At what biaxial strain in the (0001) plane does CaZn2P2 (P-3m1) have a basal-plane lattice thermal conductivity at 300 K of 5.60 W/(m K), within 0.20 W/(m K)? PBEsol runs in VASP are used to find out. Runs are possible only at -3, -1.5, 0, +1.5 and +3 %.

A first calculation at 0 % returns 7.84 W/(m K). Too high so far. With a single point the direction is unknown, so +1.5 % is tried next, giving 6.77 W/(m K). Drawing a straight line through the last two results puts the target at about +3.1 %. The run at +3 %, the nearest setting, gives 5.58 W/(m K). Here the search ends, since the result is within the tolerance.